Among 14 crystals that contain nitrogen, one with a density of 4.501 g/cm³ within 0.400 g/cm³ is searched for. Each candidate is calculated in turn with PBE using VASP. Each candidate is listed below together with its known mean atomic mass.

| candidate | structure | mean atomic mass (u) |
|---|---|---|
| Zr5SiN8 | I-4 | 42.6 |
| Y6AlN7 | C2/m | 47.0 |
| Hf4VCN4 | R3m | 83.3 |
| Sc3GaN4 | Cmmm | 32.6 |
| ScAlN2 | P-6m2 | 25.0 |
| ScGa3In4N8 | Pm | 51.6 |
| CsRbK2Br2N2O16 | C222 | 30.8 |
| Ta5C2N3 | R-3m | 97.1 |
| Ti3Mo3CN5 | P3m1 | 42.8 |
| TiSiN2O | Cc | 24.0 |
| TaNb3C2N2 | Pmm2 | 64.0 |
| Al2In5N7 | R-3m | 51.9 |
| AlIn3AsN3 | Pm | 61.0 |
| GaAlN2 | P-4m2 | 31.2 |

Earlier results for crystals that contain nitrogen show that those with a higher mean atomic mass mostly have a higher density. This is used to guide the choice of candidates. The first candidate is Hf4VCN4, with a density of 12.251 g/cm³. This is too high, so a crystal with a lower mean atomic mass is taken next: Sc3GaN4, with 32.6 u. It gives 4.847 g/cm³. This matches 4.501 g/cm³ within the tolerance, so the search is concluded with this crystal.